A crystal with a set elastic constant C13, sought among crystals of space group P4/nmm that contain copper

Which of 10 crystals of space group P4/nmm that contain copper has an elastic constant C13 of 130.82 GPa, within 4.00 GPa? Candidates are calculated one after another with PET-OMat-S, run in UPET.

Known formation energy of the candidates, from previous calculations:

| candidate | formation energy (eV/atom) |
|---|---|
| Ti2CoCu | −0.1616 |
| TiCuW | −0.1279 |
| Al4CuRu | −0.2468 |
| NaCuS | −0.6303 |
| TiTaCu | −0.0669 |
| CoCu | 0.0811 |
| ZrInCuBi | −0.1107 |
| Nb2Cu3 | 0.0658 |
| TiNbCu | −0.0781 |
| MgCuBi | −0.0446 |

Among crystals of space group P4/nmm that contain copper, a higher formation energy has mostly gone with a higher elastic constant C13 in earlier results. The choice is guided by this.

For NaCuS, taken first, the elastic constant C13 is 32.70 GPa. To bring the result up, TiNbCu is calculated next, with a higher formation energy of −0.0781 eV/atom. It gives 100.32 GPa. Below target, so the next candidate has a higher formation energy: CoCu at 0.0811 eV/atom, giving 137.65 GPa. A straight line through the last two results puts the target at a formation energy of about 0.0520 eV/atom. Of those left, Nb2Cu3 comes nearest (0.0658 eV/atom) and gives 132.48 GPa. This crystal is the one sought, and the search ends.